### Computational screening of crystals of two elements by density

Which of 12 crystals of two elements has a density of 5.78 g/cm³, within 0.50 g/cm³? We calculate density for one candidate at a time, at the PBEsol+D3 level with Quantum ESPRESSO. The mean atomic mass of each candidate is already known and listed below.

| candidate | structure | mean atomic mass (u) |
|---|---|---|
| TaRu | P4/mmm | 141.01 |
| CuPt | R-3m | 129.31 |
| LiF | rock salt | 12.97 |
| WMo | Cmmm | 139.90 |
| PtTe | R-3m | 161.34 |
| TiAu | CsCl type | 122.42 |
| SnTe | rock salt | 123.16 |
| MgS | rock salt | 28.18 |
| PtSe2 | CdI2 type | 117.67 |
| MoGe2 | I4/mmm | 80.40 |
| BN | zinc blende | 12.41 |
| TiAl3 | I4/mmm | 32.20 |

For crystals of two elements, earlier results show that a higher mean atomic mass mostly goes with a higher density. This trend guides the choice of the next candidate.

The calculation for TiAu comes first and returns 12.43 g/cm³. Since the value is too high, MgS is tried next, having a lower mean atomic mass of 28.18 u. It yields 2.73 g/cm³. Since the value is too low, MoGe2 is tried next, having a higher mean atomic mass of 80.40 u. It yields 9.18 g/cm³. Next is TiAl3, whose mean atomic mass of 32.20 u is lower. Its result is 3.52 g/cm³. The search concluded without a match. Based on the results obtained and the rule guiding the selection, the desired crystal should have a mean atomic mass between 32.20 u and 80.40 u, yet none of the remaining untried candidates falls within this range. The closest computed value, 3.52 g/cm³, was found for TiAl3.